### Searching among crystals that contain selenium for a target mean nearest-neighbour distance

Using rev-vdW-DF2 in VASP, we calculate the mean nearest-neighbour distance of 8 crystals that contain selenium one by one until a value of 2.2359 Å, within 0.0200 Å, is found.

The table below lists the known mean atomic mass of every candidate.

```
candidate           mean atomic mass (u)
ReMo3TeSe2S5 (Pm)                  76.66
GaInTeSe (Cm)                      97.78
Ta3MoSe8 (Imm2)                   105.88
GeSnSe2S2 (P1)                     68.90
Ni2P2Se3S3 (R3)                    51.24
PtSnSe4 (C2/m)                    104.95
Nb2W2Te3Se5 (P3m1)                110.93
Re2W2Te7Se (P3m1)                 142.69
```

In crystals that contain selenium, as earlier results show, those with a higher mean atomic mass mostly also have a larger mean nearest-neighbour distance. The search is directed accordingly. The search begins with Nb2W2Te3Se5. Its mean nearest-neighbour distance is 2.6263 Å. The result lies above the target. Moving to a lower mean atomic mass, we calculate Ni2P2Se3S3 (mean atomic mass 51.24 u) and find 2.1995 Å. The result lies below the target. Moving to a higher mean atomic mass, we calculate GeSnSe2S2 (mean atomic mass 68.90 u) and find 2.3373 Å. The search ends here without a match for the target of 2.2359 Å. The results obtained so far, read alongside the guiding rule, indicate that the wanted crystal should have a mean atomic mass between 51.24 u and 68.90 u. No candidate that remains untried has a mean atomic mass in this interval. Of the crystals computed, Ni2P2Se3S3 came closest, with a value of 2.1995 Å.